## Share of Pt replaced by Ag needed to reach a target shear modulus in Pt (fcc)

At which share of Pt replaced by Ag does the shear modulus of Pt (fcc) reach 50.2 GPa, within 2.0 GPa? This is answered here by calculations with PBEsol in VASP 6.6.1. Calculations are available only at the following settings: 25, 50, 75 and 100 %.

The first run, at 25 %, gives 74.9 GPa. The search began at one boundary of the settings, where the value proved too high. Moving to the only side left, it tries 50 % and finds 50.7 GPa. This is within the tolerance, so the search ends here.